In this exercise we ask at which pressure the change in volume per atom of Zr3Al3C5 (P6_3/mmc) reaches -1.46 %, within 0.10 %. We answer it with PET-OMat-S calculations in UPET 0.3.1. Only the settings 1.5, 3, 4.5 and 6 GPa are open to us, so we work with these.

As a starting point we take 6 GPa, which gives -2.92 %. We began at one end of the range and got a value below the target. The search can only continue in one direction now. Trying 4.5 GPa gives -2.23 %. Using a linear estimate through the last two points gives about 2.8 GPa. The nearest setting is 3 GPa, and there the value is -1.51 %. The result falls within the tolerance, so the search is finished after three runs.